For SiO2 (rutile), the share of Si replaced by Sn giving a volume per atom of 11.1 Å³ within 0.2 Å³ is located with PBEsol calculations in VASP. Only 0, 25, 50, 75 and 100 % are supported as settings for new runs.

A first run is made at 50 %, giving 10.0 Å³. Too low. A second run at 100 % is needed to establish the direction and gives 12.2 Å³.

A linear estimate from the last two runs puts the target near 75 %. At 75 %, the closest setting available, 11.1 Å³ is obtained. With this, 11.1 Å³ is matched within the tolerance after three runs, and the search is closed.